At which share of F replaced by H does the transverse speed of sound of MgF2 (rutile) reach 4.230 km/s, within 0.040 km/s? We answer this with calculations using PBEsol in VASP. The runs are limited to 0, 37.5, 62.5, 75 and 100 %.

At 0 %, the first run gives 4.043 km/s. The first run used the setting at one end of the range, and its result was too low. Only settings on one side of it are left. The next run uses 62.5 %. It gives 4.250 km/s. The tolerance is met. The search took two runs in total. To hit exactly 4.230 km/s, the setting would be about 56.5 %. This follows from interpolation between the runs.